Using r2SCAN in VASP, calculate the Young's modulus of 10 crystals that contain hafnium one by one until one comes to 310 GPa within 10 GPa.

Previously calculated volume per atom per candidate:

```
candidate              volume per atom (Å³)
Hf2SiGeO8 (I-4m2)                      11.1
Hf2Co (I4/mcm)                         17.7
HfO2 (Pca2_1)                          11.0
Hf3AlC2 (P6_3/mmc)                     15.2
HfPtSi (half-Heusler)                  18.6
HfSi2SnO8 (Cmmm)                       10.0
HfNiSn (half-Heusler)                  18.6
Hf4C3N (Pm-3m)                         12.2
ZrHfO4 (I4_1/a)                        11.1
HfWSi (P3m1)                           17.8
```

Within crystals that contain hafnium, earlier results suggest that a larger volume per atom mostly means a lower Young's modulus. Candidates picked with that in mind.

Run 1: ZrHfO4, with a Young's modulus of 184 GPa. That is below the target. Moved to a smaller volume per atom with HfSi2SnO8, at 10.0 Å³. Result: 363 GPa. A straight line through the last two results puts the target at a volume per atom of about 10.3 Å³. Nearest of those left is HfO2, at 11.0 Å³, and it gives 313 GPa. Match found: this is the crystal that was looked for. Search closed.